A screen of crystals of the NiAs type by lattice parameter a

In this part we want to find which of 10 crystals of the NiAs type has a lattice parameter a of 3.321 Å, within 0.030 Å. The lattice parameter a is calculated for one candidate at a time with MACE-MPA-0 in MACE 0.3.16.

To guide the search, the table shows the known mean atomic mass of each candidate.

```
candidate  mean atomic mass (u)
ZnSe                      72.18
IrSn                     155.47
FeSi                      41.97
CoSi                      43.51
ZnTe                      96.49
SiGe                      50.36
ZnS                       48.72
NiSb                      90.23
SmY                      119.63
VS                        41.50
```

For crystals of the NiAs type, a higher mean atomic mass usually goes along with a larger lattice parameter a, based on earlier results. This helped us choose the next candidate.

The first candidate is ZnS, and its lattice parameter a comes out as 3.591 Å. This is higher than we want, so we went to VS, whose mean atomic mass of 41.50 u is lower. We get 3.198 Å. A straight line through the last two results puts the target at a mean atomic mass of about 43.76 u. Of the candidates left, CoSi comes nearest (43.51 u), and it gives 3.329 Å. This matches 3.321 Å within the tolerance, so the search is over.